Which of 8 crystals that contain selenium reaches a band gap of 0.9 eV, within 0.1 eV? To answer this, the band gap is computed with PBE in FLEUR for one candidate at a time. The structures used here were relaxed beforehand with PBEsol, a separate method from the one used for the properties. The following table lists the known mean atomic mass of each candidate.

| candidate | structure | mean atomic mass (u) |
|---|---|---|
| LuSe | NiAs type | 126.97 |
| NaBiTeSe | P3m1 | 109.64 |
| SrLi4Se2Br2 | P4/mmm | 48.13 |
| Ca4Te3Se | P-4m2 | 77.76 |
| ZnPbTeSe | R3m | 119.79 |
| FeSe | R-3m | 67.41 |
| Pb3Te2Se | P-3m1 | 159.30 |
| Cd3PbTe2Se2 | Cm | 119.70 |

Earlier results for crystals that contain selenium indicate that a higher mean atomic mass mostly goes with a smaller band gap, and the workflow uses this to choose among the candidates. Beginning with LuSe, the workflow obtains a band gap of 0.0 eV. This is too low, so the next candidate should have a lower mean atomic mass. The choice is NaBiTeSe, whose mean atomic mass is 109.64 u, and it gives 0.8 eV. With this value the crystal meets the requirement, and no further candidates need to be calculated.